Our aim was to find a candidate among 10 films that contain tin with an ionisation energy within 0.10 eV of 4.97 eV. The calculations were done one crystal at a time in GPAW 26.7.0 with HSE06@PBE. Before these calculations, the crystal structures had been relaxed with PBE. Earlier calculations give us the band gap of each candidate, listed in the following table.

```
candidate,crystal structure,film,band gap (eV)
SnSeS(110),Imma,13.5 Å,1.210
Si5Sn(11-20),P3m1,"6.0 Å, H-capped",2.108
SnPbTe2(110),P4/mmm,19.4 Å,0.977
CdSnO3(100),C2/m,11.6 Å,2.137
CdMoSnO6(11-20),P312,10.7 Å,3.775
SnS(010),Pnma,4.0 Å,1.844
GeSnTeS(11-20),R3m,4.2 Å,1.655
SnPbTeSe(11-20),R3m,4.5 Å,1.576
CsKSnCl6(110),F-43m,7.4 Å,4.074
Cs2SnI6(111),Fm-3m,13.9 Å,1.205
```

To pick candidates, we used a trend from earlier results for films that contain tin. There, a larger band gap mostly comes with a higher ionisation energy.

1. First we calculated CsKSnCl6(110): 8.21 eV.
2. This is higher than we want, so we went to SnS(010), whose band gap of 1.844 eV is smaller. We get 5.50 eV.
3. The linear estimate from the last two results is a band gap of about 1.408 eV. We chose SnPbTeSe(11-20), the nearest of those left at 1.576 eV, and got 5.00 eV.

That is close enough, so this is the one.